Objective: the pressure at which LiAlO2 (R-3m) has a lattice thermal conductivity at 300 K of 27.3 W/(m K), to within 0.4 W/(m K). Method: PBEsol as implemented in ABINIT. Calculations are available only at the following settings: 0, 1.5, 3 and 4.5 GPa.

The first run, at 1.5 GPa, gives 26.2 W/(m K).

The result is below the target. A single run does not indicate the direction, so 4.5 GPa is tested next, giving 30.5 W/(m K).

The target lies between the results at 1.5 GPa and 4.5 GPa. The intermediate setting 3 GPa gives 28.3 W/(m K).

The search terminates with no qualifying setting. Between the neighbouring settings 1.5 GPa and 3 GPa the result crosses the target of 27.3 W/(m K), but both values miss it by more than the tolerance. 3 GPa comes closest with 28.3 W/(m K), and linear interpolation locates the target at roughly 2.3 GPa.